At which biaxial strain in its plane does the mean nearest-neighbour distance of Ga5InTe6 (single layer) come to 2.5904 Å, within 0.0010 Å? This was determined from r2SCAN calculations in VASP 6.6.1. Runs can only be performed at the following settings: -2.4, -1.2, 0, +1.2 and +2.4 %.

The first run, at 0 %, gives 2.5827 Å. The value so far is too low. Since stretching a crystal usually moves its atoms apart, the next run uses +1.2 %, which gives 2.5905 Å. The result is close enough to the target of 2.5904 Å, and two runs were needed in total.